# Finding the biaxial strain in the (001) plane that gives PtSb2 (Pa-3) the wanted volume per atom

Calculations with PBEsol in the unnamed code were used to determine the biaxial strain in the (001) plane for which PtSb2 (Pa-3) reaches a volume per atom of 22.5 Å³, within 0.1 Å³. Calculations are available only at -2.25, -1.5, -0.75 and 0 %, so the answer is limited to these settings.

The first run, at −2.25 %, gives 21.8 Å³. Given that stretching a crystal usually gives it more volume, a value that is too low points toward −1.5 %, and the run there gave 22.0 Å³. A straight line through the last two runs reaches the target at about +0.38 %. The nearest available setting is 0 %, which gives 22.5 Å³. That is close enough to the target, 22.5 Å³, and the search stops here after three runs.